The task is to find, among 14 crystals that contain oxygen, one with a density of 6.463 g/cm³, within 0.100 g/cm³. Candidates are calculated one by one with vdW-DF-cx in SIESTA.

The table gives the mean atomic mass, known for all candidates.

```
candidate                  mean atomic mass (u)
TiNbO4 (Cmmm)                              34.1
Mn3TlAuO8 (Cm)                             53.4
Mg2Cd3O5 (I-4m2)                           46.6
MgZn2O3 (Imm2)                             33.8
La2ScAlO6 (R-3)                            44.6
BaSrNb2O6 (Fm-3m)                          50.7
Li2ZnO2 (P2_1/c)                           22.3
CaCdO2 (P4/mmm)                            46.1
AlBiO3 (R-3c)                              56.8
BiSbO4 (Cmmm)                              65.8
Rb3TaO8 (I-42m)                            47.1
SrSnO3 (cubic perovskite)                  50.9
TaSbO5 (Pmma)                              54.7
AlInO3 (R-3c)                              38.0
```

Earlier data on crystals that contain oxygen help here. Those with a higher mean atomic mass tend to have a higher density. So the mean atomic mass points to the next candidate.

Start with BiSbO4. Result: 7.311 g/cm³. Too high. Next comes a crystal with a lower mean atomic mass, AlBiO3 (56.8 u). Result: 8.631 g/cm³. The result for AlBiO3 moved away from the target. This goes against the rule of thumb. So the mean atomic mass is not all that counts. The search goes on. Since the result is too high, the next candidate has a lower mean atomic mass. This is TiNbO4, with 34.1 u. Its result: 5.092 g/cm³. The last two results define a straight line. It meets the target near a mean atomic mass of 42.9 u. Closest left: La2ScAlO6, at 44.6 u, giving 6.168 g/cm³. A straight line through the last two results puts the target at a mean atomic mass of about 47.5 u. Of the candidates left, Rb3TaO8 comes nearest, at 47.1 u. It gives 4.656 g/cm³. Rb3TaO8 breaks the rule of thumb. Its result lies further from the target. Other factors besides the mean atomic mass matter. The search continues. Since the result is too low, the next candidate has a higher mean atomic mass. This is TaSbO5, with 54.7 u. Its result: 6.394 g/cm³. This is the crystal that was sought.